A search over crystals that contain oxygen for a given Young's modulus

Which of the 13 crystals that contain oxygen reaches a Young's modulus of 29.9 GPa, within 6.0 GPa? The candidates are calculated in turn with PBE+D3(BJ), using GPAW.

The following table gives the volume per atom of the candidates, as obtained in earlier calculations.

<table>
<tr><th>candidate</th><th>volume per atom (Å³)</th></tr>
<tr><td>WMoO4 (Cm)</td><td>11.423</td></tr>
<tr><td>ZnO (rock salt)</td><td>9.871</td></tr>
<tr><td>ZnO (wurtzite)</td><td>12.068</td></tr>
<tr><td>Ge2CO2 (I-4m2)</td><td>12.259</td></tr>
<tr><td>CeZrS2O2 (R3m)</td><td>18.098</td></tr>
<tr><td>In2BrClO2 (Pmm2)</td><td>20.716</td></tr>
<tr><td>MgSnO2 (I4mm)</td><td>16.973</td></tr>
<tr><td>ZnO (P4_2/mnm)</td><td>12.619</td></tr>
<tr><td>Au2SO4 (Fddd)</td><td>16.473</td></tr>
<tr><td>WMoO4 (P-6m2)</td><td>11.453</td></tr>
<tr><td>ScInO3 (P3m1)</td><td>12.950</td></tr>
<tr><td>PbO (P4/nmm)</td><td>20.116</td></tr>
<tr><td>WO2 (rutile)</td><td>11.096</td></tr>
</table>

The choice is guided by earlier results for crystals that contain oxygen, which show that those with a larger volume per atom mostly have a lower Young's modulus. Starting with ZnO (rock salt), the Young's modulus is found to be 187.3 GPa. Too high. We move to a larger volume per atom and take MgSnO2, whose volume per atom is 16.973 Å³. The result is 62.2 GPa. A linear estimate from the last two results suggests a volume per atom of about 18.807 Å³. The closest remaining candidate is CeZrS2O2, at 18.098 Å³, which yields 55.2 GPa. Since the value lies above the target, PbO follows, with its larger volume per atom of 20.116 Å³. It yields 33.5 GPa. Since this is within the tolerance, this crystal is the one that was looked for.